# Locating a specified ionisation energy among films that contain scandium

Among 12 films that contain scandium, the search looks for one with an ionisation energy of 4.0 eV, within 0.1 eV. Each candidate is calculated separately with LDA in VASP. A prior relaxation with PBE provided the crystal structures for these calculations. Earlier calculations provide the band gap for the candidates as follows.

```
candidate          crystal structure                    film  band gap (eV)
Y2ScInN4(100)                  I-4m2                   7.2 Å           1.02
Y2Sc2InN5(110)                I4/mmm                   9.5 Å           0.71
ScGaO3(100)                     C2/m                  12.7 Å           3.30
YScAlN3(100)                    C2/m                  14.4 Å           0.92
Sc2AlN3(001)                    Immm                  18.5 Å           0.58
ScAlO3(11-20)                    R3c                   7.6 Å           3.62
YSc3In3Bi2N9(010)                  –  7 Å, Bi at the surface           0.59
ScAlN2(11-20)                   P3m1                  10.0 Å           2.19
YScInN3(010)                       –   7 Å, Y at the surface           1.10
Sc4InN5(001)                    I4/m                   4.5 Å           1.37
ScTaO4(001)                     P2/c                   7.7 Å           2.87
ScInCdO4(11-20)                  R3m                   8.7 Å           1.36
```

In films that contain scandium, the ionisation energy is mostly higher when the band gap is larger, as earlier results show. The search uses this trend to pick candidates. The search starts with Sc2AlN3(001), which gives 3.7 eV. The result is too low, so the next candidate has a larger band gap: YScAlN3(100), with 0.92 eV. It gives 3.6 eV. Contrary to the rule of thumb, YScAlN3(100) lies further from the target, which shows that band gap alone does not decide. The search goes on. With the value too low, ScInCdO4(11-20) follows, with a larger band gap of 1.36 eV. It yields 5.8 eV. Linear estimate from the last two results: a band gap of about 1.00 eV. Nearest candidate left: Y2ScInN4(100), with 1.02 eV, giving 4.0 eV. With this value inside the tolerance, the crystal is the one sought, and the workflow finishes after four runs.